Calculations with optB88-vdW, run in SIESTA, are used here to find the biaxial strain in the (001) plane that brings the volume per atom of Na4Br3Cl (Pm-3m) to 26.062 Å³ within 0.060 Å³. The calculations can only be run at a fixed set of settings: -1, 0, +1 and +2 %.

To begin with, a calculation at 0 % yields 25.669 Å³. It is well established that stretching a crystal usually gives it more volume. Given that the current value is too low, +2 % is the natural next choice, and it yields 26.518 Å³. A linear estimate puts the target at about +0.9 %. With +1 % as the closest available setting, the calculation returns 26.092 Å³. Close enough: the search is complete.

Laid out in order, the runs described above look like this.

| strain (%) | volume per atom (Å³) |
|---|---|
| 0 | 25.669 |
| 2 | 26.518 |
| 1 | 26.092 |